The question addressed by these PBEsol calculations in VASP 6.6.1 is at which biaxial strain in the (001) plane the mean nearest-neighbour distance of Rb2SbBr6 (Fm-3m) equals 2.8843 Å, within a tolerance of 0.0020 Å. Runs can be performed at -3, -2, -1 and 0 %, and at no settings in between.

The search begins at -1 %, with a result of 2.9065 Å. At this point the result is too high. It is known that stretching a crystal usually moves its atoms apart. This points the search toward -2 %, where the value is 2.8960 Å. A linear estimate from the last two results places the target near -3.1 %, so the next run is at -3 %, the closest available setting. It yields 2.8854 Å. This is within the tolerance of the target, so the search ends here.